Selecting from crystals that contain vanadium by effective electron mass

r2SCAN calculations in GPAW, one candidate at a time, are used to find which of 16 crystals that contain vanadium reaches an effective electron mass of 2.627 mₑ within 0.080 mₑ. Each candidate's band gap, taken from earlier calculations, is listed in the table.

| candidate | band gap (eV) |
|---|---|
| VCu3SeS3 (R3m) | 1.11 |
| NbVO5 (C2/m) | 1.35 |
| V2O5 (Pbam) | 1.56 |
| V2Mn2O7 (C2/m) | 0.53 |
| VAgO3 (R-3) | 1.61 |
| VCu3Se3S (R3m) | 0.99 |
| V2WO8 (Cmm2) | 1.27 |
| Rb2LiVS4 (Fddd) | 1.84 |
| LuVSe4 (I4_1/amd) | 0.49 |
| K4NbVAg2S8 (F222) | 1.64 |
| Cs2LiVS4 (Fddd) | 1.87 |
| Ta3VO10 (Pm) | 1.74 |
| LuVS4 (I4_1/amd) | 0.80 |
| VBO4 (I-4) | 3.32 |
| Ba2VInO6 (Fm-3m) | 1.97 |
| Cs2CaV4O12 (P4/mmm) | 2.83 |

Guided by earlier results, in which crystals that contain vanadium with a larger band gap mostly show a larger effective electron mass, the search proceeds accordingly.

The calculation begins with VCu3SeS3 and yields 1.751 mₑ. This is too low, so a crystal with a larger band gap follows: Rb2LiVS4 (1.84 eV), giving 1.704 mₑ. The result of Rb2LiVS4 moved away from the target, against the rule of thumb, so the band gap is not all that counts. The search continues. Since the value lies below the target, we turn to Cs2CaV4O12, whose band gap is larger at 2.83 eV. It gives 2.245 mₑ. To raise the result, the next candidate has a larger band gap: VBO4 at 3.32 eV, yielding 2.703 mₑ. This crystal meets the target of 2.627 mₑ, ending the search after four runs.